The question is which of 9 crystals that contain cobalt reaches a maximum lasting d-shell moment of 0.977 μB, give or take 0.100 μB. Each candidate gets its own PBEsol+DMFT calculation in w2dynamics 1.1.5 on the bands of Quantum ESPRESSO 7.5. The geometries come from an earlier relaxation with r2SCAN. DMFT describes the paramagnet at 600 K. Let's start from what we have: the maximum instantaneous d-shell moment of every candidate, known from earlier calculations.

| candidate | structure | max. instantaneous moment of a d shell (μB) |
|---|---|---|
| MnCoPtGe | F-43m | 3.85 |
| Co4CuPt3O8 | R-3m | 1.05 |
| MnCo2Sn | Heusler | 3.72 |
| NbCo2Ir | Heusler | 1.75 |
| ZnFeCo2 | Heusler | 2.70 |
| Co3C | R-3c | 1.52 |
| Al5CoPd3 | Imm2 | 1.36 |
| TaCo2Si2 | I4/mmm | 1.34 |
| LuInCo2 | Pmma | 1.62 |

So to pick the next candidate, we lean on what earlier results show for crystals that contain cobalt: those with a larger maximum instantaneous d-shell moment mostly have a larger maximum lasting d-shell moment.

Starting with Co4CuPt3O8, the result is 0.003 μB. This is too low. A crystal with a larger maximum instantaneous d-shell moment is next. This is NbCo2Ir, with a maximum instantaneous d-shell moment of 1.75 μB. It gives 1.007 μB. So this is the crystal we were looking for.